Searching crystals of space group C2/m for a target band gap

Below, 8 crystals of space group C2/m are examined one at a time until one has a band gap within 0.08 eV of 2.70 eV. Each band gap is calculated with HSE06@PBE in GPAW. Before these calculations, all structures had been relaxed with rev-vdW-DF2.

The table below gives the mean atomic mass of every candidate, which is known beforehand.

| candidate | mean atomic mass (u) |
|---|---|
| GaAgBr2Cl2 | 68.1 |
| SnPbBr4 | 107.6 |
| CdSnCl4 | 62.2 |
| MoTeSe | 100.8 |
| CdSnI4 | 123.1 |
| BiI | 167.9 |
| CdSnBr4 | 91.8 |
| KGaBr2Cl2 | 56.6 |

Earlier results for crystals of space group C2/m show that those with a higher mean atomic mass mostly have a smaller band gap. This guides the choice of the next candidate. First we calculate CdSnCl4, which gives 3.76 eV. Since the result exceeds the target, the next choice is MoTeSe, whose mean atomic mass of 100.8 u is higher. It yields 1.12 eV. The last two results, joined by a straight line, suggest a mean atomic mass of about 77.7 u. Among those left, GaAgBr2Cl2 (68.1 u) is closest. The result is 2.34 eV. The search ends here without a match. Judging by the results so far and the rule that guided the search, the crystal we are looking for should have a mean atomic mass between 62.2 u and 68.1 u, but none of the candidates not yet computed falls in that range. The closest result came from GaAgBr2Cl2, at 2.34 eV.